### Finding the strain along a shortest lattice vector under uniaxial stress that gives HfS2 (single layer) a desired minimum direct gap

To find out which strain along a shortest lattice vector under uniaxial stress gives HfS2 (single layer) a minimum direct gap of 1.87 eV, within 0.03 eV, we carry out a series of PBEsol calculations in Quantum ESPRESSO. Calculations are available only at the following settings: 0, +1, +2 and +4 %.

We begin at 0 % and obtain 2.08 eV. Starting at the limit of the range, the first run gave too high a value. The remaining settings all lie on one side of it. Of these, +1 % comes next. Its run gives 2.00 eV.

A linear estimate from the last two points puts the target near +2.6 %, so we run at +2 %, the closest setting, and obtain 1.93 eV. Since the last step helped but fell short, we take a further step to +4 %, which gives 1.79 eV. Between +2 % and +4 % the result passes through 1.87 eV, but no available setting lies close enough to it. The best we can offer is +2 %, which gives 1.93 eV. If the results change linearly between the two settings, the target would be met at about +2.9 %.